Using PBE calculations in the unnamed plane-wave code, one crystal at a time, we look among 15 crystals of space group R-3 for a density of 5.9 g/cm³, within 0.2 g/cm³.

The table below gives the mean atomic mass of each candidate, which is known in advance.

```
candidate  mean atomic mass (u)
MgSnB2O6                   26.1
Ga2S3                      47.1
Gd2AlGaO6                  50.7
Al2S3                      30.0
SrSnB2O6                   32.4
LiNbO3                     29.6
Ba2BiSbO6                  70.1
ZnSiO3                     28.3
Lu2O3                      79.6
In2S3                      65.2
Li2NbBiO6                  41.2
CdSnO3                     55.8
Na2MgC2O6                  17.3
Sc4Ti3O12                  27.1
MgCoO3                     26.2
```

For crystals of space group R-3, earlier results indicate that mean atomic mass and density mostly rise together: those with a higher mean atomic mass tend to have a higher density. We let this steer the search. First we calculate Lu2O3 and obtain a density of 8.9 g/cm³. The value lies above the target, so the next candidate should have a lower mean atomic mass. We take Gd2AlGaO6, with 50.7 u, and obtain 7.6 g/cm³. This is too high, so we turn to a crystal with a lower mean atomic mass: SrSnB2O6, whose mean atomic mass is 32.4 u. It gives 4.4 g/cm³. If the last two results are joined by a straight line, the target falls at a mean atomic mass of about 41.0 u. The remaining candidate closest to this is Li2NbBiO6, with 41.2 u, and we find 5.9 g/cm³. The result meets the condition, so this is the crystal sought, found after four runs.